**Effect of shear strain between [110] and [001] on the mean nearest-neighbour distance of Si3Ge (P-4m2)**

The aim is to find the shear strain between [110] and [001] at which the mean nearest-neighbour distance of Si3Ge (P-4m2) reaches 2.3584 Å, within 0.0009 Å. This is determined by calculations with PBEsol in GPAW 26.7.0. No settings other than 0, +1.5, +3 and +4.5 % are accessible to calculation.

Starting at 0 %, the calculation gives 2.3715 Å. At the limit of the range the value obtained was higher than required. The search therefore moves inward to +1.5 %, for which the calculation gives 2.3660 Å. The straight line through the two most recent points crosses the target at about +3.6 %. A run at +3 %, the nearest available setting, gives 2.3606 Å. The previous step fell short of the target in the correct direction. A run further on, at +4.5 %, yields 2.3560 Å. No setting was found. The results for +3 % and +4.5 % enclose the target of 2.3584 Å without either lying within the tolerance. A straight line between them meets the target at about +3.7 %. Of the two, +3 % gives the nearer value, 2.3606 Å.

All calculations described above are summarized below in chronological order.

| strain (%) | mean nearest-neighbour distance (Å) |
|---|---|
| 0 | 2.3715 |
| 1.5 | 2.3660 |
| 3 | 2.3606 |
| 4.5 | 2.3560 |